For MnAl (P4/mmm), find the thickness of a film with (101) faces that gives a net spin moment per atom of 1.498 μB, within 0.006 μB. Method r2SCAN, program VASP 6.6.1. Relaxation of the structures was done earlier, with PBEsol. Only 6.4, 8.5, 10.7 and 12.8 Å are available as settings.

Start at 8.5 Å, giving 1.435 μB. The value is below target. One run does not show which way to go, so 12.8 Å is tried next, giving 1.385 μB. The last step moved away from the target, so 6.4 Å, on the other side, is tried. It gives 1.498 μB. The target of 1.498 μB is met within tolerance, so the search stops here.